Determination of the biaxial strain in the (001) plane at which Cs2SnPbI6 (P4/m) attains a given band gap

The question to be answered is at which biaxial strain in the (001) plane the band gap of Cs2SnPbI6 (P4/m) reaches 0.56 eV, within 0.01 eV. It is answered by calculations with PBEsol in VASP. Calculations can be carried out at the following settings only: -3.6, -2.4, -1.2 and 0 %.

A starting value of 0.74 eV is obtained at 0 %. The value from the first run, made at a limiting setting, is too high. The search is thus confined to one side, and -2.4 % is tried next, giving 0.56 eV. Since this lies within the tolerance, no further run is needed.